There are 12 candidates, all of them crystals of space group I-4m2 that contain boron. We want one with an elastic constant C13 of 180.87 GPa, accurate to 5.00 GPa. The calculations use PET-OMat-S, run in UPET 0.3.1.

Before starting, we collect the formation energy of each candidate. These results come from earlier calculations and appear in the table below.

| candidate | formation energy (eV/atom) |
|---|---|
| AlB2Sb2P | 0.28 |
| GaB2PN2 | −0.32 |
| CoRuB2 | −0.24 |
| YCoAgB2 | −0.08 |
| In2BAsP2 | 0.09 |
| GaB2SbAs2 | 0.15 |
| In2BP3 | 0.05 |
| In2BSb2As | 0.18 |
| TbCoAgB2 | −0.06 |
| GdCoAgB2 | −0.03 |
| Ga2BAsP2 | −0.15 |
| MnCoB2 | −0.44 |

For crystals of space group I-4m2 that contain boron, earlier results link the formation energy to the elastic constant C13. A higher formation energy mostly comes with a lower elastic constant C13. The search follows this trend. First we take In2BP3. Its elastic constant C13 is 60.25 GPa. The last result lies below the target. We pick MnCoB2, since its formation energy of −0.44 eV/atom is lower. Its result is 178.88 GPa. This lies within the tolerance. The search therefore stops at this crystal.